The question is at which biaxial strain in the (001) plane the birefringence of PaYO4 (I4_1/amd) reaches 0.0280, within 0.0030. Calculations with r2SCAN in the unnamed plane-wave code are used to answer it. No settings other than 0, +1.5, +3 and +4.5 % could be computed in this series.

The series began at 0 %, with a result of 0.0487. Because the first run was made at the extreme setting and its result was too high, the search can proceed in one direction only. The run at +1.5 % followed and gave 0.0278. The result agrees with the target of 0.0280 within the tolerance, so no further runs are needed. The search took two runs. Interpolation between the runs places exactly 0.0280 near +1.49 %.